Setting the lattice parameter c of NiCuTeSe (R3m) by variation of pressure

Calculations (AM05, Quantum ESPRESSO 7.5) are used to find at which pressure the lattice parameter c of NiCuTeSe (R3m) equals 17.1950 Å, to within 0.0400 Å. Only the settings 0, 4, 8 and 12 GPa are available for calculation.

Run 1, at 0 GPa: 17.7393 Å. Because pressure usually shortens the lattice parameters, and the value obtained so far is too high, the search was moved to 8 GPa. This run gave 17.1914 Å. The value is within the tolerance, and the search was stopped here, after two runs.